**Selecting a crystal by its minimum direct gap from among crystals that contain silicon**

The task is to find, among 16 crystals that contain silicon, a crystal with a minimum direct gap of 4.825 eV, within 0.100 eV. Candidates are calculated one after another with r2SCAN in VASP 6.6.1. Earlier calculations give the mean nearest-neighbour distance for each candidate, as shown below.

```json
[
  {"candidate": "Ag2HgSiTe3S", "structure": "Cm", "mean nearest-neighbour distance (Å)": 2.460},
  {"candidate": "Si5Ge3", "structure": "Pm", "mean nearest-neighbour distance (Å)": 2.369},
  {"candidate": "Si2GeSnSe8", "structure": "P3", "mean nearest-neighbour distance (Å)": 2.300},
  {"candidate": "GeSiC2", "structure": "P6_3mc", "mean nearest-neighbour distance (Å)": 1.905},
  {"candidate": "Ca3SiO", "structure": "Imma", "mean nearest-neighbour distance (Å)": 2.509},
  {"candidate": "Li2HgSiTe4", "structure": "I-42m", "mean nearest-neighbour distance (Å)": 2.619},
  {"candidate": "SiGe3O8", "structure": "R-3", "mean nearest-neighbour distance (Å)": 1.844},
  {"candidate": "SiGeO4", "structure": "Fmmm", "mean nearest-neighbour distance (Å)": 1.642},
  {"candidate": "InCuSi2O6", "structure": "R3", "mean nearest-neighbour distance (Å)": 1.829},
  {"candidate": "SiPb6O8", "structure": "F-43m", "mean nearest-neighbour distance (Å)": 2.003},
  {"candidate": "In2Si2O7", "structure": "Fd-3m", "mean nearest-neighbour distance (Å)": 1.865},
  {"candidate": "ZrSiO4", "structure": "I-4m2", "mean nearest-neighbour distance (Å)": 1.828},
  {"candidate": "SiTe2", "structure": "I-42d", "mean nearest-neighbour distance (Å)": 2.529},
  {"candidate": "Si7PbC8", "structure": "F-43m", "mean nearest-neighbour distance (Å)": 1.906},
  {"candidate": "BaSi2", "structure": "Pnma", "mean nearest-neighbour distance (Å)": 2.731},
  {"candidate": "Si4Sn", "structure": "R3m", "mean nearest-neighbour distance (Å)": 2.398}
]
```

Among crystals that contain silicon, a larger mean nearest-neighbour distance has mostly been found together with a smaller minimum direct gap in earlier results. The search makes use of this.

The calculation for Ag2HgSiTe3S, the first candidate, yields 0.634 eV. This is too low, so a crystal with a smaller mean nearest-neighbour distance is chosen next: SiGeO4, with a mean nearest-neighbour distance of 1.642 Å. It gives 4.859 eV. With this value the target of 4.825 eV is met within the tolerance, and this crystal is taken as the one sought.